The pressure that gives In2SbP (R3m) a chosen lattice parameter a

At which pressure does the lattice parameter a of In2SbP (R3m) reach 4.39 Å? A deviation of 0.01 Å is allowed. The runs use PBE in VASP 6.6.1. The settings at which a calculation may be performed are restricted to 0, 2, 4, 6 and 8 GPa.

At 0 GPa, the first run yields 4.45 Å.

So far the result was too high. It is known that pressure usually shortens the lattice parameters. That pointed to 2 GPa as the next setting. The run gave 4.39 Å.

This is within the tolerance. The search ends here.